Finding a suitable electron mean free path at 300 K among crystals that contain aluminium

We have 11 crystals that contain aluminium and want one whose electron mean free path at 300 K is 21 nm, give or take 1 nm. The electron mean free path at 300 K is calculated with the unnamed plane-wave code at the PBEsol level, one crystal at a time. The table below lists the Drude plasma energy of each candidate, taken from earlier calculations.

```
candidate     structure  Drude plasma energy (eV)
TiAl3            I4/mmm                     4.245
Ti2AlRu          P4/mmm                     3.581
Al3PtRu2           Cmmm                     5.090
Sc3AlN            Pm-3m                     3.074
Ti2AlMo         Heusler                     3.561
TiNbAl2           I-4m2                     3.816
TiAlIr             I4mm                     3.291
Al3NiCu2          P-3m1                     6.577
AlGaAu     half-Heusler                     7.834
TiAl3Ni2         P4/mmm                     4.345
Al2Cu            I4/mcm                     8.752
```

We can use earlier results for crystals that contain aluminium here: those with a higher Drude plasma energy mostly have a longer electron mean free path at 300 K, so this guides the choice.

1. First, Ti2AlRu: the calculation gives 2 nm.
2. Too low. Following the rule of thumb, we move to a higher Drude plasma energy and try Al3NiCu2 (6.577 eV), which gives 21 nm.

This is within the tolerance, so this crystal is the one we were looking for.